Crystals of space group Pm-3m: selecting by maximum zone-centre phonon frequency without LO shift

Search among 11 crystals of space group Pm-3m for a maximum zone-centre phonon frequency without LO shift of 504.0 cm⁻¹, within 10.0 cm⁻¹. Each maximum zone-centre phonon frequency without LO shift is calculated separately, with PBE in Quantum ESPRESSO. We start from known values. Earlier calculations give the following volume per atom for the candidates:

| candidate | volume per atom (Å³) |
|---|---|
| Mg4N | 17.2 |
| Ba3CaF8 | 18.8 |
| Ba3CaCl8 | 31.6 |
| Mg3CdF8 | 11.3 |
| Ca3CdF8 | 13.9 |
| LuSc3N | 19.6 |
| Ba3CaH8 | 19.1 |
| Ca3PbF8 | 14.9 |
| GaCd3N | 20.0 |
| Ba3CaBr8 | 37.0 |
| NbSi3N4 | 10.1 |

The choice rests on earlier results for crystals of space group Pm-3m. In these, the maximum zone-centre phonon frequency without LO shift mostly falls as the volume per atom rises.

Start with Ca3CdF8. Result: 380.4 cm⁻¹. Too low. Next comes a crystal with a smaller volume per atom, NbSi3N4 (10.1 Å³). Result: 500.4 cm⁻¹. The tolerance is met, so this is the crystal we wanted.